We search among 9 crystals of space group I-4 that contain arsenic for one with a Debye temperature of 230.91 K within 9.00 K, computing one candidate at a time with MACE-MPA-0 in MACE.

The following table gives the known mean atomic mass of each candidate:

| candidate | mean atomic mass (u) |
|---|---|
| Al4AsP3O16 | 22.2 |
| BeCdSnPbAs4 | 93.4 |
| MgHgGe2As4 | 83.7 |
| Be2GeSnAs4 | 63.6 |
| MgHgPb2As4 | 117.4 |
| BAsO4 | 25.0 |
| MgCdGe2As4 | 72.7 |
| Al4SbAs2P | 51.3 |
| MgHgSn2As4 | 95.3 |

Among crystals of space group I-4 that contain arsenic, a higher mean atomic mass has mostly gone together with a lower Debye temperature in earlier results, and the search makes use of this.

We begin with MgHgPb2As4 and find 129.27 K.

This is too low, so we take a crystal with a lower mean atomic mass next: BeCdSnPbAs4, whose mean atomic mass is 93.4 u. It gives 205.90 K.

The last two results define a line that meets the target at a mean atomic mass of roughly 85.6 u. We choose MgHgGe2As4, with 83.7 u, and get 204.03 K.

For MgHgGe2As4 the value moves the wrong way. The mean atomic mass guides the search only in part, and we continue. To raise the result, we pick MgCdGe2As4, whose mean atomic mass is lower at 72.7 u. The calculation gives 232.14 K.

This crystal is the one the search looks for, and the search ends after four runs.